### Matching a target formation energy within crystals of space group R-3m

Goal: one of 11 crystals of space group R-3m with a formation energy of -2.54 eV/atom, within 0.07 eV/atom. Candidates are calculated singly with PBEsol in the unnamed code.

I start from the known mean atomic mass of the candidates, listed here.

| candidate | mean atomic mass (u) |
|---|---|
| AgSnBi | 145.19 |
| Mg6ZnO7 | 23.09 |
| Ni6Pt | 78.18 |
| CaPd4O8 | 45.67 |
| PdRuO2 | 59.87 |
| Mg2Ni3N | 39.78 |
| TiNbC2 | 41.20 |
| SrNiCl6 | 44.88 |
| Ag3Au3Sn2 | 143.99 |
| Nb2Cr3Mo | 72.96 |
| Y2CO | 51.46 |

Earlier results for crystals of space group R-3m show that those with a higher mean atomic mass mostly have a higher formation energy. I use this to choose the next candidate. I start with Ni6Pt, which gives 0.05 eV/atom. Above the target. A crystal with a lower mean atomic mass comes next, Mg2Ni3N with 39.78 u, giving 0.12 eV/atom. The rule of thumb fails for Mg2Ni3N: its result is further from the target. So the mean atomic mass does not settle it, and I keep searching. Since the value exceeds the target, we move to a lower mean atomic mass and take Mg6ZnO7, whose mean atomic mass is 23.09 u. The result is -2.57 eV/atom. This is the crystal I was looking for, so the search ends here.